### Looking through crystals of space group P2/m for a set value of mean nearest-neighbour distance

Our target is a mean nearest-neighbour distance of 2.5959 Å, within 0.0200 Å, among 11 crystals of space group P2/m. The mean nearest-neighbour distance is calculated one crystal at a time with MACE-MPA-0 in MACE.

We start from the known mean atomic mass of each candidate:

```
candidate  mean atomic mass (u)
TaNb3Se8                   91.0
CrCoSn2                    87.1
Fe2CoPt                    91.4
Si5Ge                      35.5
ZrGe3O8                    36.4
Cu3AuSn4                  107.8
TiTaNb2C4                  57.8
NbCrMo2N4                  49.1
Li5NCl2                    15.0
GaInAg2O4                  58.0
Fe3Co2Ni7                  58.0
```

Among crystals of space group P2/m, a higher mean atomic mass mostly goes with a larger mean nearest-neighbour distance, according to earlier results. That helps us pick the next candidate.

The first candidate, NbCrMo2N4, comes out at 2.1287 Å. Too low, so we move to a higher mean atomic mass and try Cu3AuSn4 (107.8 u), which gives 2.6625 Å. A linear estimate from the last two results points to a mean atomic mass of roughly 100.5 u. The closest remaining candidate is Fe2CoPt, at 91.4 u, which gives 2.6086 Å. That is within the tolerance, so the search is over.